Problem: 11 crystals of space group P2_1/m that contain nitrogen are candidates for a lattice parameter b of 3.20 Å, within 0.02 Å. We calculate them one by one with PET-MAD-S 1.6+D3(BJ) in UPET.

The mean atomic mass of each candidate is already known:

| candidate | mean atomic mass (u) |
|---|---|
| Hf2GeN4 | 69.38 |
| AlB3P2N2 | 18.67 |
| Ge2SiN4 | 32.77 |
| HfSiGeN4 | 47.89 |
| GeSn2N4 | 52.30 |
| InB3P2N2 | 29.65 |
| Si2GeN4 | 26.40 |
| Sc2InN3 | 41.13 |
| HfSi2N4 | 41.53 |
| HfTiN2Cl2 | 54.21 |
| ZrSi2N4 | 29.06 |

For crystals of space group P2_1/m that contain nitrogen, earlier results show that those with a higher mean atomic mass mostly have a larger lattice parameter b, so the choice follows mean atomic mass.

1. The first candidate is Hf2GeN4, with a lattice parameter b of 3.35 Å.
2. This is too high, so a crystal with a lower mean atomic mass comes next: HfTiN2Cl2, with a mean atomic mass of 54.21 u. It gives 3.37 Å.
3. HfTiN2Cl2 goes the wrong way, contrary to the rule of thumb. So mean atomic mass is not the whole story. We go on. Since the value is too high, Sc2InN3 follows, its mean atomic mass being lower at 41.13 u. It yields 3.21 Å.

The search ends here: this crystal is the one sought, after three runs.